Search over biaxial strain in the (0001) plane for a given density of ZnCdSeS (R3m)

This part of the data set records a search for the biaxial strain in the (0001) plane that brings the density of ZnCdSeS (R3m) to 5.09 g/cm³, to within 0.01 g/cm³, using calculations with PBEsol in the unnamed plane-wave code. Runs can be carried out at -1, -0.5, 0, +0.5 and +1 % and at no other settings.

At -1 %, the starting point, the calculation yields 5.18 g/cm³.

The value so far was too high, and since stretching a crystal usually lowers its density, the search moved to -0.5 %, which gave 5.15 g/cm³.

A linear estimate from the last two runs places the target near +0.50 %, so the next run is made at the nearest available setting, +0.5 %. It yields 5.09 g/cm³.

This is within the tolerance of the target, so the search ended here after three runs.